Which of 16 crystals that contain tin has an effective electron mass of 0.75 mₑ, within 0.02 mₑ? The candidates are calculated one by one with PBEsol in Quantum ESPRESSO.

The table below gives, for each candidate, the band gap from earlier calculations.

```
candidate      structure  band gap (eV)
GeSnO4            I4_1md            1.1
Mg3ZnSn2O8          R-3m            1.3
GeSnSeS3              P1            1.7
BaCaTiSnO6           I-4            3.0
Ba3TiSn2O9        P4/mmm            1.6
Li4Ti2SiSnO10      P-4m2            3.3
Si3SnO8             P3m1            3.2
ZrGe2SnO8           Cmmm            1.8
Si2SnPbO8           Pmmm            0.8
Si3Ge2SnN8            C2            2.3
Ba3Sn2B6O16          P-1            2.9
Mg4SiSnO8          F-43m            3.1
Ba2ZrSnO6          Fm-3m            4.1
SiGe2SnO8           Cmmm            1.8
ZrHf2SnO8           Pmmm            2.4
SnSiO4          I4_1/amd            2.3
```

The choice is guided by earlier results for crystals that contain tin, in which those with a larger band gap mostly also have a larger effective electron mass.

1. The first crystal calculated is Li4Ti2SiSnO10, with the result 2.19 mₑ.
2. The result lies above the target. Moving to a smaller band gap, the next candidate is Si2SnPbO8, at 0.8 eV, and it gives 0.22 mₑ.
3. A straight line through the last two results puts the target at a band gap of about 1.5 eV. Ba3TiSn2O9 comes nearest among those left, at 1.6 eV. It gives 0.25 mₑ.
4. Since the value is too low, a candidate with a larger band gap follows, namely ZrHf2SnO8 with 2.4 eV. The calculation gives 0.41 mₑ.
5. With the value too low, Mg4SiSnO8 is chosen next for its larger band gap of 3.1 eV. Its result is 0.33 mₑ.
6. The result for Mg4SiSnO8 moved away from the target, contrary to the rule of thumb, so the band gap is evidently not the only factor. The search continues. With the value too low, Si3SnO8 is chosen next for its larger band gap of 3.2 eV. Its result is 0.77 mₑ.

This crystal is therefore the one sought, and the search ends.